This section searches for the share of Si replaced by Sn that gives Si3GeO8 (P2/m) a band gap of 1.110 eV, with a tolerance of 0.100 eV. All runs use PBEsol, as implemented in the unnamed code. The available settings are limited to 0, 33.3, 66.7 and 100 %.

The search begins at 33.3 %, with a result of 2.458 eV.
This exceeds the target. A second run at 0 % is needed to find the direction, and it gives 3.849 eV.
The last two runs, joined by a straight line, point to about 66 %. At 66.7 %, the nearest available setting, the result is 1.457 eV.
Moving further in the same direction, to 100 %, gives 0.906 eV.
None of the available settings gives a result within the tolerance. The target 1.110 eV lies between the results of the neighbours 66.7 % and 100 %. The closer one is 100 %, at 0.906 eV. A linear estimate places the target at about 88 %.

All runs from this section are summarized below in chronological order.

| share replaced (%) | band gap (eV) |
|---|---|
| 33.3 | 2.458 |
| 0 | 3.849 |
| 66.7 | 1.457 |
| 100 | 0.906 |